At which biaxial strain in the (010) plane does the mean nearest-neighbour distance of In5Ag4Au3 (Cm) come to 2.769 Å, within 0.001 Å? This was determined from PBEsol calculations performed in VASP 6.6.1. Runs are available at -2.25, -1.5, -0.75 and 0 % and at no other settings.

At 0 %, the initial run gave a value of 2.778 Å.

The value obtained so far was too high. Since stretching a crystal usually moves its atoms apart, the next run used −1.5 %, which gave 2.767 Å.

With the target bracketed by the runs at −1.5 % and 0 %, the next point was taken at −0.75 %, giving 2.773 Å.

No setting met the tolerance. The target of 2.769 Å lies between the results for −1.5 % and −0.75 %, which are neighbouring settings, but neither result is close enough. The nearer of the two is −1.5 %, with 2.767 Å, and linear interpolation between them places the target at about −1.25 %.

The table below lists all runs described above in the order in which they were carried out.

| strain (%) | mean nearest-neighbour distance (Å) |
|---|---|
| 0 | 2.778 |
| −1.5 | 2.767 |
| −0.75 | 2.773 |